Which of 13 crystals that contain scandium has a formation energy of -0.59 eV/atom, within 0.10 eV/atom, was determined by calculating the formation energy of the candidates one by one with HSE06 in the unnamed plane-wave code. Values of the volume per atom are available from earlier calculations for all candidates and are collected in the following table.

```
candidate          volume per atom (Å³)
Sc2GaC (P6_3/mmc)                 17.31
ScHfSn (P4/nmm)                   23.41
ScIn3N4 (P-43m)                   15.18
ScWO4 (Cmmm)                      11.50
ScVO4 (I4_1/a)                    10.38
Sc2Ge2O7 (C2/m)                   12.45
ScAgSeS (R3m)                     20.81
MgScCu2 (Heusler)                 16.49
Ba2ScRuO6 (Fm-3m)                 13.34
YScCO (P6_3mc)                    15.30
ScZnAsSe (R3m)                    25.98
Sc6TeO12 (R-3)                    11.32
ScHfN2 (R-3m)                     11.41
```

Candidates were selected with the help of earlier results for crystals that contain scandium, which show that a larger volume per atom mostly coincides with a higher formation energy. Initially, ScHfN2 was calculated, and its formation energy was found to be -2.00 eV/atom. The value being below the target, the next candidate was Sc2GaC, which has a larger volume per atom (17.31 Å³). It gave -0.67 eV/atom. Agreement within the tolerance was thereby obtained, and the search among the crystals was ended after two runs.